We look for the share of Si replaced by Ge at which W2MoSi6 (C222) has a lattice parameter a of 4.6118 Å, within 0.0100 Å. The runs use PET-MAD-S 1.6+D3(BJ) in UPET. Admissible settings: 0, 33.3, 50, 83.3 and 100 %. No intermediate values can be computed.

The search begins at 83.3 %, where the value is 4.7283 Å. The value is too high, and the direction is not yet known. A second run at 100 % gives 4.7656 Å. From the last two runs, a straight line puts the target near 31 %. Taking the closest setting, 33.3 %, gives 4.6158 Å. The result lies within the tolerance, and the search stops here, after three runs.